# Setting the lattice parameter b of NbPtS4 (C2/m) by pressure

The target is a lattice parameter b of 3.432 Å for NbPtS4 (C2/m), within 0.001 Å. I varied the pressure and calculated each setting with LDA in SIESTA. I can only run it at 0, 0.5, 1 and 1.5 GPa.

At 0 GPa, the first result is 3.448 Å. Right now the value is too high. Since pressure usually shortens the lattice parameters, I moved to 1 GPa. The value there is 3.437 Å.

A linear estimate through the last two runs points to about 1.45 GPa. 1.5 GPa is the nearest setting available, and it gives 3.432 Å. That result meets the target within the tolerance. No further runs are needed.